Identifying, among crystals of space group R3c that contain sulfur, a crystal with a specified volume per atom

Among 10 crystals of space group R3c that contain sulfur, a crystal is sought with a volume per atom of 18.10 Å³, within a tolerance of 0.20 Å³. The volume per atom of each candidate is calculated in turn with PBE, using VASP. The table below gives the mean atomic mass of every candidate, which is known in advance.

| candidate | mean atomic mass (u) |
|---|---|
| AlGaS3 | 38.6 |
| LiVS3 | 30.8 |
| LiTaS3 | 56.8 |
| Ag3SbS3 | 77.4 |
| AgOsS3 | 78.9 |
| Ag3PS3 | 64.4 |
| GaInS3 | 56.1 |
| Ag3BiS3 | 89.8 |
| Ag3AsS3 | 70.7 |
| ScGaS3 | 42.2 |

Among crystals of space group R3c that contain sulfur, a higher mean atomic mass has in earlier results mostly gone together with a larger volume per atom. The search draws on this tendency.

The first candidate is LiTaS3, for which the volume per atom comes out as 19.34 Å³. This result is too high, so a crystal with a lower mean atomic mass is taken next: ScGaS3, with a mean atomic mass of 42.2 u. It gives 20.39 Å³. Against the expected tendency, ScGaS3 lies further from the target than before. The mean atomic mass evidently does not determine the outcome on its own, and the search proceeds. Since the value exceeds the target, the next candidate should have a lower mean atomic mass. The choice falls on LiVS3 (30.8 u), which gives 17.70 Å³. A straight line through the preceding two results meets the target at a mean atomic mass of approximately 32.5 u. The candidate closest to this is AlGaS3, with 38.6 u, and it yields 18.09 Å³. With this value, the crystal meets the target of 18.10 Å³ and the search is complete after four runs.